At which biaxial strain in the (0001) plane does the volume per atom of YSc2InN4 (R3m) come to 11.9 Å³, within 0.1 Å³? Calculations with MACE-MPA-0+D3(BJ), run in MACE, are used to settle this. Runs are possible only at the following settings: -3.6, -2.4, -1.2 and 0 %.

A first calculation at 0 % yields 12.4 Å³. The value obtained so far is too high. Because stretching a crystal usually gives it more volume, the search moves to -1.2 %, which gives 12.2 Å³. Continuing in the same direction, which proved correct but insufficient, the run at -2.4 % yields 11.9 Å³. The value is close enough to the target, and the workflow ends the search at this point.